## Density of states near the Fermi level search among crystals that contain silver

Which of 12 crystals that contain silver has a density of states near the Fermi level of 0.676 states/eV per atom within 0.020 states/eV per atom? Candidates calculated in turn with rSCAN using VASP 6.6.1. Before the runs, all structures had been relaxed with r2SCAN. Mean atomic mass of each candidate, already known:

| candidate | mean atomic mass (u) |
|---|---|
| NbAg (Pmma) | 100 |
| Al4Ni3Ag (P4/mmm) | 49 |
| AlCu2Ag (Pm) | 65 |
| NiAg2 (Immm) | 91 |
| ScAgSn (P-62m) | 91 |
| CuAg5Sn2 (Pmm2) | 105 |
| InNi2Ag3 (P-6m2) | 93 |
| AgAuO2 (R-3m) | 84 |
| CuAgPt2 (P4/mmm) | 140 |
| In4Ag5Sn (Cm) | 112 |
| CuAg3Sn2 (Immm) | 104 |
| AgW (Pmma) | 146 |

For crystals that contain silver, earlier results give a trend: where the mean atomic mass is higher, the density of states near the Fermi level is mostly higher. The choice of candidates follows this.

Start with AgAuO2: 0.427 states/eV per atom.

Below target, so higher mean atomic mass next: In4Ag5Sn, mean atomic mass 112 u, gives 0.317 states/eV per atom.

In4Ag5Sn moved the result away from the target, against the rule of thumb. Mean atomic mass does not decide alone. Search continues. To bring the result up, AgW is calculated next, with a higher mean atomic mass of 146 u. It gives 0.663 states/eV per atom.

This crystal fits. No further candidates checked.